# Finding the share of Na replaced by K that gives Na2S (antifluorite) a desired mean nearest-neighbour distance

At which share of Na replaced by K does the mean nearest-neighbour distance of Na2S (antifluorite) come to 3.1123 Å, within a tolerance of 0.0200 Å? To answer this, a series of PBEsol calculations was run in GPAW. Calculations are available only at 0, 37.5, 62.5, 87.5 and 100 %, so the answer can be given only in terms of these settings.

Starting at 100 %, the first run returns 3.1684 Å. With the first run at one end of the range producing a value that was too high, only settings lying on one side were left to examine. Of these, 62.5 % came next, and the result was 3.0323 Å. The last two runs, joined by a straight line, suggest that the target lies at about 85 %. The next run therefore uses 87.5 %, the nearest setting available, and gives 3.1039 Å. This lies within the tolerance of the target, and the search therefore ends here.